Calculations with LDA, performed in the unnamed plane-wave code, are used to determine the share of Sc replaced by Al at which Sc3InN4 (Pmmm) attains a lattice parameter b of 4.2124 Å, to within 0.0100 Å. The set of settings at which calculations were possible is limited to 0, 33.3, 66.7 and 100 %.

The search begins at 66.7 %, where the value obtained is 4.3248 Å. The value lies above the target. To establish the direction in which to proceed, a second run is made at 33.3 %, with the result 4.4249 Å. As the last step led away from the target, the next setting, 100 %, is chosen on the other side. It gives 4.2192 Å. With this result inside the tolerance, the search is complete after three runs.